Using UPET with PET-OMat-S, a series of runs is made to locate the strain along [0001] under uniaxial stress at which the density of Li3NbFe3O8 (R-3m) matches 4.292 g/cm³ to within 0.005 g/cm³. The available runs are restricted to -1.5, -0.75, 0, +0.75 and +1.5 %.

The first run, at 0 %, gives 4.253 g/cm³. The value so far is too low. Since stretching a crystal usually lowers its density, the next setting lies on the side this indicates, and −1.5 % gives 4.301 g/cm³.

Since the target falls between the values at −1.5 % and 0 %, a run at −0.75 %, which sits between them, comes next. This gives 4.277 g/cm³. The target of 4.292 g/cm³ falls between the results for −1.5 % and −0.75 %, two neighbouring settings, and outside the tolerance of both. The search therefore closes with no setting found. The nearest result is 4.301 g/cm³, from −1.5 %, and a straight-line estimate places the target at about −1.22 %.

The runs described above are listed in the table below in the order in which they were carried out.

```
strain (%)  density (g/cm³)
0                     4.253
−1.5                  4.301
−0.75                 4.277
```